Question: what biaxial strain in its plane gives GeS (single layer) a band gap of 1.683 eV, within 0.010 eV? Runs at several settings with LDA in FLEUR MaX-R8.1 answer it. All structures used here come from an earlier relaxation with r2SCAN. The calculations are limited to -2.4, -1.2, 0, +1.2 and +2.4 %, and no other settings are possible.

The first run, at 0 %, gives 1.621 eV. The result lies below the target. To find the direction, a second point is calculated at -2.4 %. It gives 1.474 eV. The linear estimate from the last two runs is about +1.0 %. The nearest setting that can be used is +1.2 %. It gives 1.685 eV. That is close enough to the target 1.683 eV, and the search ends after three runs.